The question is at which biaxial strain in the (0001) plane the volume per atom of Zr3HfSe8 (P-3m1) reaches 24.52 Å³, within 0.03 Å³. We answer it with PBE+D3(BJ) calculations in VASP 6.6.1. Any run has to use one of 0, +0.5, +1 and +1.5 %. Settings in between are not available.

We start at 0 % and get 24.34 Å³. We are too low at the moment. We know that stretching a crystal usually gives it more volume. That points to +1 %, which gives 24.73 Å³.

The linear estimate from the last two runs is about +0.46 %. The nearest setting we can use is +0.5 %: 24.53 Å³. That is within the tolerance, so the search stops here.